This protocol describes a search through 10 crystals that contain sulfur for a basal-plane Drude plasma energy of 3.140 eV, within 0.080 eV. The candidates are calculated one by one with the unnamed code at the r2SCAN level. Earlier calculations already give the volume per atom for every candidate. These values are collected in the following table.

| candidate | volume per atom (Å³) |
|---|---|
| ZrS (NiAs type) | 17.723 |
| NbS (NiAs type) | 15.611 |
| Lu3Sb2S (P-3m1) | 24.979 |
| La3Sb2S (P-3m1) | 31.878 |
| LiTiS2 (P-3m1) | 15.871 |
| Y3Sb2S (P-3m1) | 26.850 |
| VWCS (R3m) | 12.300 |
| TiS (NiAs type) | 14.833 |
| Zr2S (P6_3/mmc) | 20.442 |
| Sc2AsS (R-3m) | 19.128 |

Earlier results for crystals that contain sulfur show that those with a larger volume per atom mostly have a lower basal-plane Drude plasma energy. This guides the choice of the next candidate.

Run 1: Sc2AsS, which gives 4.875 eV.

Too high. The next candidate should have a larger volume per atom, so we take La3Sb2S, whose volume per atom is 31.878 Å³. Result: 3.118 eV.

That meets the target of 3.140 eV, so the search stops with this crystal.